# Finding the share of Si replaced by In that gives W3MoSi4Ge4 (I4mm) a chosen distance to the site's neighbours

Our task is to find the share of Si replaced by In for which the distance to the site's neighbours of W3MoSi4Ge4 (I4mm) comes to 2.743 Å, allowing a deviation of 0.001 Å. The calculations are done with PBEsol in the unnamed plane-wave code. The calculations can only be run at the following settings: 0, 5, 12.5 and 25 %.

The first run, at 0 %, gives 2.659 Å.
We started at the edge of the range of settings. That result was too low, which left only the settings on one side as candidates. Of these, 5 % came next, with a result of 2.741 Å.
That was a step the right way, yet too small. The next run is further on, at 25 %, and it yields 2.766 Å.
The target lies between the results at 5 % and 25 %, so we next try 12.5 %, which lies between them. It gives 2.746 Å.
Neither 5 % nor 12.5 % gives a result within the tolerance, although the target of 2.743 Å lies between them and they are neighbours among the available settings. We therefore take 5 % as the closest, with 2.741 Å. If the result changed linearly between the two, the target would be reached at about 8.0 %.